The film height of ZnPbSe2 (single layer) should come to 4.981 Å (tolerance 0.010 Å). The biaxial strain in its plane is varied, and each setting is calculated with PET-OMat-S+D3(BJ) in UPET. Calculations are limited to 0, +1.5, +3 and +4.5 %.

First run at +1.5 %: 4.894 Å. Too low so far, and one run does not show which way to go. A second run at +3 % gives 4.816 Å.

On a linear estimate the target lies at about −0.2 %. The closest setting that can be run is 0 %: 4.986 Å. This meets the target of 4.981 Å. Search ends.

Each run from the steps above appears here in sequence.

| strain (%) | height (Å) |
|---|---|
| 1.5 | 4.894 |
| 3 | 4.816 |
| 0 | 4.986 |